## Identification of a crystal with a given ionisation energy from among films with (100) faces that contain nitrogen

Among 9 films with (100) faces that contain nitrogen, one is sought whose ionisation energy equals 4.175 eV within 0.080 eV. The candidates are calculated one after the other with r2SCAN in the unnamed code. Earlier calculations provide the mean nearest-neighbour distance for every candidate, as shown below.

| candidate | crystal structure | film | mean nearest-neighbour distance (Å) |
|---|---|---|---|
| GaAlN2(100) | P-4m2 | 14.1 Å | 1.8837 |
| ZnAlNO(100) | Pca2_1 | 13.7 Å | 1.8365 |
| YSc2InN4(100) | I-4m2 | 9.3 Å | 2.2225 |
| AlGa2N3(100) | Imm2 | 6.3 Å | 1.8481 |
| CsCSN(100) | Pnma | 4.1 Å | 1.7678 |
| Lu2Si3N4O3(100) | P-42_1m | 7.6 Å | 1.7165 |
| Sc3GaIn2N6(100) | C2/m | 14.5 Å | 2.1420 |
| Ga5AsP3N(100) | Imm2 | 3.8 Å | 2.1758 |
| Sc4AlN5(100) | I4/m | 10.4 Å | 2.0905 |

Among films with (100) faces that contain nitrogen, the ionisation energy has in earlier results mostly fallen as the mean nearest-neighbour distance rises, and the search is guided accordingly.

For YSc2InN4(100), the first candidate, the calculation gives 3.804 eV. The result lies below the target. The next choice is therefore Sc3GaIn2N6(100), whose mean nearest-neighbour distance of 2.1420 Å is smaller. Its result is 4.136 eV. This lies within the tolerance, and the crystal is accordingly the one sought.